At which biaxial strain in the (100) plane does the density of Sn5Pb5Te4S6 (Cm) reach 6.662 g/cm³, to within 0.030 g/cm³? Calculations with PET-OMAD-S in UPET answer the question. The available runs cover -2.4, -1.2, 0, +1.2 and +2.4 % and nothing in between.

At -1.2 %, the first calculation yields 7.100 g/cm³. It is known that stretching a crystal usually lowers its density. With the current value too high, the search moves to 0 % and obtains 6.947 g/cm³.

The last two results, joined by a straight line, suggest about +2.2 %. At +2.4 %, the nearest setting on offer, the value is 6.652 g/cm³. This result falls inside the tolerance, and the search stops here.